The task is to find which of 8 crystals of space group P6_3/mmc has a minimum direct gap of 2.29 eV, within 0.09 eV. The minimum direct gap is calculated for one candidate at a time with optB86b-vdW in VASP 6.6.1. The calculations used structures previously relaxed with PBEsol.

Known values of the mean atomic mass are available for all candidates and are given in the following table.

| candidate | mean atomic mass (u) |
|---|---|
| ScIn3C3 | 60.78 |
| Sr3BPO3 | 44.08 |
| CuScO2 | 35.12 |
| Ca3BPO3 | 26.25 |
| Ba3BPO3 | 62.72 |
| BaZrO3 | 55.31 |
| LiNbO2 | 32.96 |
| LuIn3C3 | 79.35 |

Among crystals of space group P6_3/mmc, a higher mean atomic mass has in earlier results mostly gone with a smaller minimum direct gap, and the choice is made accordingly.

The first calculation, for CuScO2, gives 2.41 eV. As the result lies above the target, Sr3BPO3 is chosen next for its higher mean atomic mass of 44.08 u. It yields 2.31 eV. This meets the target within the tolerance, and the crystal sought is thus identified.